This section determines, by PET-OMat-S+D3(BJ) calculations in UPET, the biaxial strain in the (0001) plane that brings the volume per atom of SiC (P6_3mc) to 10.64 Å³ with a tolerance of 0.03 Å³. It should be borne in mind that the workflow permits runs at -1, 0, +1 and +2 % alone.

The first run, at 0 %, gives 10.27 Å³. The value so far is too low. Since stretching a crystal usually gives it more volume, the next setting lies on the side this indicates, and +2 % gives 10.64 Å³. This is within tolerance of the target, so the search ends here.